## The strain along [001] under uniaxial stress at which MgF2 (rutile) reaches a set isotopically pure lattice thermal conductivity at 300 K

The isotopically pure lattice thermal conductivity at 300 K of MgF2 (rutile) depends on the strain along [001] under uniaxial stress. The aim is a value of 21.5 W/(m K), within 0.2 W/(m K). The runs use PET-MAD-S 1.6 in UPET 0.3.1. Calculations are available only at -2, -1, 0, +1 and +2 %.

The starting point is 0 %. There the value is 22.7 W/(m K). The value so far is above the target. The direction of change is not yet known. A second run at +2 % gives 20.5 W/(m K).

A linear estimate from the last two runs puts the target near +1.1 %. The closest setting that can be used is +1 %. The run there gives 21.6 W/(m K). This is within the tolerance. The search ends here.

Below, each run appears as one row. The rows follow the order in which the runs were made.

| strain (%) | lattice thermal conductivity at 300 K, single isotopes (W/(m K)) |
|---|---|
| 0 | 22.7 |
| 2 | 20.5 |
| 1 | 21.6 |